Among 9 point defects in crystals that contain thallium, I search for a substitution energy of -0.478 eV within 0.100 eV, using SevenNet-l3i5 in SevenNet 0.13.0 for one candidate after another. Earlier calculations provide the distance to the site's neighbours for each candidate, as follows.

| candidate | crystal structure | defect | mean distance to neighbours (Å) |
|---|---|---|---|
| InTlSe2 | I4/mcm | Sn-doped, cell of 32 atoms | 2.608 |
| BaMg2Tl | Heusler | Sn-doped, cell of 32 atoms | 3.389 |
| Mn2GaTlCo4 | R-3m | Li-doped, cell of 32 atoms | 2.748 |
| Tl3AsO4 | P6_3 | Sn-doped, cell of 32 atoms | 1.982 |
| TlBi2 | P6/mmm | Ag-doped, cell of 36 atoms | 3.642 |
| Tl3SbS3 | R3m | P-doped, cell of 28 atoms | 2.511 |
| AlTlF4 | I4/mcm | Ge-doped, cell of 24 atoms | 1.944 |
| GaTlTe2 | I4/mcm | Cd-doped, cell of 32 atoms | 2.869 |
| ZnGaTlO4 | R3m | N-doped, cell of 28 atoms | 2.005 |

For point defects in crystals that contain thallium, a larger distance to the site's neighbours has mostly gone with a lower substitution energy in earlier results, and this guided my choice. Starting with Sn-doped Tl3AsO4, I obtain a substitution energy of 1.272 eV. To bring the value down, I pick P-doped Tl3SbS3, with a larger distance to the site's neighbours (2.511 Å), and get 1.271 eV. Too high, so next comes Cd-doped GaTlTe2 with a larger distance to the site's neighbours of 2.869 Å, giving 0.131 eV. The result is too high. I move to a larger distance to the site's neighbours and try Sn-doped BaMg2Tl (3.389 Å), which gives -0.415 eV. So this crystal is the one I was looking for, found after four runs.